## Dependence of the transverse strain of Li9Ge4 (P6_3/mmc) on the strain along [0001] under uniaxial stress

For Li9Ge4 (P6_3/mmc), the strain along [0001] under uniaxial stress is varied until the calculated transverse strain equals 0.034 % within 0.007 %. All runs use PBE in GPAW 26.7.0. Calculations are available only at the settings -2.4, -1.2, +1.2 and +2.4 %.

Starting at -1.2 %, the calculation produces -0.044 %.

The first result falls short of the target. To learn which way the value changes, a second run is made at -2.4 %, and it yields -0.082 %.

A straight line fitted to the previous two runs crosses the target at about +1.3 %. The next calculation uses the closest available setting, +1.2 %, and yields 0.036 %.

The result falls within the tolerance, which ends the search after three runs.